# Crystals that contain niobium: selecting by formation energy

Target: a formation energy of -0.2733 eV/atom, within 0.0400 eV/atom. Candidates: 11 crystals that contain niobium. Method: LDA in GPAW, one calculation at a time.

Earlier calculations give the mean nearest-neighbour distance of each candidate:

| candidate | structure | mean nearest-neighbour distance (Å) |
|---|---|---|
| NbAl5 | R-3c | 2.715 |
| Hf3NbSe8 | C2/m | 2.567 |
| NbCoNiIr | Pmmm | 2.576 |
| NbCu3Se4 | P-43m | 2.405 |
| NbAu7 | Im-3m | 2.802 |
| Ta2Nb4C3 | P-3m1 | 2.163 |
| TaNbAl6 | C2/m | 2.683 |
| NbCu3Te4 | P-43m | 2.554 |
| NbMo7 | C2/m | 2.695 |
| NbO2 | rutile | 1.989 |
| NbB2 | P6/mmm | 1.985 |

Earlier results for crystals that contain niobium show a trend. Those with a larger mean nearest-neighbour distance mostly have a higher formation energy. This guides the choice.

Start with NbO2. Result: -2.9509 eV/atom. The last result is too low. So a crystal with a larger mean nearest-neighbour distance is next: NbAu7, with 2.802 Å. It gives 0.1670 eV/atom. The last two results define a straight line. It meets the target near a mean nearest-neighbour distance of 2.687 Å. Closest left: TaNbAl6, at 2.683 Å, giving -0.3845 eV/atom. Linear estimate from the last two results: a mean nearest-neighbour distance of about 2.707 Å. The nearest remaining candidate is NbAl5 (2.715 Å). Result: -0.2465 eV/atom. The result is within the tolerance. The search ends with this crystal.